The aim here is to find the pressure that gives BaTe (rock salt) a lattice parameter a of 6.78 Å, within 0.01 Å. I ran the calculations with PET-OMAD-S+D3(BJ) in UPET 0.3.1. The settings are limited to 0, 0.5, 1 and 2 GPa, so any run has to use one of them.

My first run was at 2 GPa. It gave 6.72 Å.

The value so far is too low. Since pressure usually shortens the lattice parameters, I moved to 1 GPa, which gave 6.78 Å.

Since this lies within the tolerance, no further runs were needed. The search took two runs in total.